Selection of a crystal with a required formation energy from crystals of space group C2/m

From a set of 12 crystals of space group C2/m, a crystal with a formation energy of −0.622 eV/atom (tolerance 0.050 eV/atom) is sought. The calculations are carried out with PBEsol in VASP, for one candidate at a time. The mean atomic mass of each candidate is already known and is listed below.

| candidate | mean atomic mass (u) |
|---|---|
| Hg2Sn2Te3Se | 137.55 |
| CuPt | 129.31 |
| BiAs | 141.95 |
| LiMnS2 | 31.50 |
| KHgTe | 122.43 |
| Cu3Au2 | 116.92 |
| Fe3Ni8Ru | 61.51 |
| CuSnO3 | 46.05 |
| Co3NiSi8 | 38.35 |
| Sc4CoIr7 | 132.02 |
| W2Mo5 | 121.06 |
| Y6ScAlN8 | 44.84 |

For crystals of space group C2/m, previous results show a tendency for the formation energy to be higher where the mean atomic mass is higher. This is used to guide the search.

The initial calculation, for Hg2Sn2Te3Se, returns −0.210 eV/atom. That is too high, so the next candidate has a lower mean atomic mass: Cu3Au2, at 116.92 u. It gives −0.025 eV/atom. For Cu3Au2 the value moved in the wrong direction. This indicates that the mean atomic mass does not fully determine the result, and the search goes on. With the value too high, Fe3Ni8Ru is chosen next for its lower mean atomic mass of 61.51 u. The calculation returns −0.012 eV/atom. The result for Fe3Ni8Ru moved away from the target, contrary to the rule of thumb, which shows that the mean atomic mass alone does not decide the outcome. The search continues. With the value too high, LiMnS2 is chosen next for its lower mean atomic mass of 31.50 u. The calculation returns −0.911 eV/atom. Linear estimation from the two latest results points to a mean atomic mass near 41.15 u. The remaining candidate closest to this is Co3NiSi8 (38.35 u), for which the result is −0.578 eV/atom. The result is within the tolerance, and the search ends with this crystal.